The question: at which share of Sn replaced by Pb does the mean nearest-neighbour distance of CsSnI3 (cubic perovskite) reach 3.418 Å, within 0.003 Å? We answer it with SevenNet-0 calculations in SevenNet. Only 0, 33.3, 66.7 and 100 % can be used as settings.

We start at 33.3 %. The result is 3.403 Å. Too low. With one point the direction is unclear. A second run at 0 % gives 3.400 Å. Wrong direction. Next run: 100 %, on the other side. Result: 3.463 Å. The target lies between the results at 33.3 % and 100 %. So the next run is at 66.7 %, between the two. It gives 3.418 Å. Close enough. The search stops after four runs.

For reference, the full list of runs follows. They are in the order they were done.

| share replaced (%) | mean nearest-neighbour distance (Å) |
|---|---|
| 33.3 | 3.403 |
| 0 | 3.400 |
| 100 | 3.463 |
| 66.7 | 3.418 |